To find which of 12 crystals that contain zinc reaches a formation energy of -2.0333 eV/atom within 0.0600 eV/atom, calculations with SevenNet-l3i5 in SevenNet are made candidate by candidate. For every candidate the mean atomic mass is already known, as listed below.

| candidate | mean atomic mass (u) |
|---|---|
| Zn2SnO3 (C2) | 49.58 |
| Mg3Zn5O8 (P3m1) | 32.99 |
| MgZn4O5 (Cm) | 36.58 |
| ScZn2AuPd4 (R-3m) | 99.80 |
| MgZnO2 (C2) | 30.42 |
| LiZn2Tl (I4/mmm) | 85.52 |
| Li2ZnCl4 (spinel) | 31.58 |
| MgZn2HgTe4 (I-42m) | 108.26 |
| Zn2In2O5 (P6_3/mmc) | 48.93 |
| Mg2Zn2Se3S (Pm) | 56.04 |
| Zn2SeS (P3m1) | 60.45 |
| Zn2SeO (Cmmm) | 56.43 |

For crystals that contain zinc, earlier results indicate that the formation energy is mostly higher where the mean atomic mass is higher. The search uses this as a guide. The first candidate is Mg2Zn2Se3S, and its formation energy comes out as -1.0106 eV/atom. That is too high, so a crystal with a lower mean atomic mass comes next: Li2ZnCl4, whose mean atomic mass is 31.58 u. It gives -1.5582 eV/atom. Too high a result calls for a lower mean atomic mass, and MgZnO2, with 30.42 u, gives -2.0038 eV/atom. The crystal thus meets the target within the tolerance, and the search ended.